## Lattice parameter a of V3Sb2 (R-3m) as a function of share of Sb replaced by Bi

The question addressed here is at which share of Sb replaced by Bi the lattice parameter a of V3Sb2 (R-3m) comes to 5.547 Å within 0.010 Å. Calculations with PET-MAD-S 1.6 in UPET 0.3.1 provide the answer. Runs can be carried out at 0, 25, 50, 75 and 100 %, and at no other setting.

The opening run is made at 50 % and gives 5.611 Å. This value is too high, and a single run does not show which direction to take, so a second run is made at 100 %. It gives 5.681 Å. A straight line through the last two runs reaches the target at about 4 %. The nearest available setting is 0 %, which gives 5.484 Å. Following a straight line through the two latest results leads to about 32 %. The nearest setting, 25 %, produces 5.549 Å. This value lies within the tolerance of the target, so the search stops here.